### Determination of the biaxial strain in the (100) plane that sets the density of BaSn2PbO6 (Amm2)

Target: a density of 8.144 g/cm³ for BaSn2PbO6 (Amm2), within 0.030 g/cm³. Variable: biaxial strain in the (100) plane. Method: PBEsol in SIESTA. The available settings are restricted to -4.5, -3, -1.5 and 0 %.

At 0 %, the first calculation yields 7.983 g/cm³. With the result too low, the search turns to the side indicated by physics: stretching a crystal usually lowers its density. Accordingly, -1.5 % is run next and returns 8.160 g/cm³. This meets the target of 8.144 g/cm³ within the tolerance, and the search is complete after two runs.